Sought: one of 14 crystals of three elements with an effective electron mass of 0.514 mₑ, within 0.020 mₑ. Candidates are calculated one at a time with r2SCAN in VASP. All calculations used structures relaxed earlier with PBE.

Values of the band gap, taken from earlier calculations, are listed for all candidates.

```
candidate  structure  band gap (eV)
Li6CdCl8       Fm-3m          4.863
Al2CS            R3m          1.240
Ga3AlAs4        Amm2          0.837
Zn3CdTe4        Amm2          1.340
MgCd4O5          R3m          0.322
CaPbO2          Pmma          1.870
Li3SbO4       Pmn2_1          3.278
KAgO          I4/mmm          1.797
ScInO3          R-3c          2.407
HfGe3O8         Immm          1.940
Zn4CdTe5       I-4m2          1.443
K5Br4Cl       I4/mmm          4.995
MnGa2O4       spinel          1.587
Si4SnC5        I-4m2          1.449
```

For crystals of three elements, earlier results link a larger band gap to a larger effective electron mass in most cases. The choice follows this rule.

1. For CaPbO2, the first candidate, the effective electron mass is 0.274 mₑ.
2. The value lies below the target, so Li6CdCl8 is chosen for its larger band gap, 4.863 eV. It yields 0.501 mₑ.

This meets the target within the tolerance, so the search ends here with this crystal.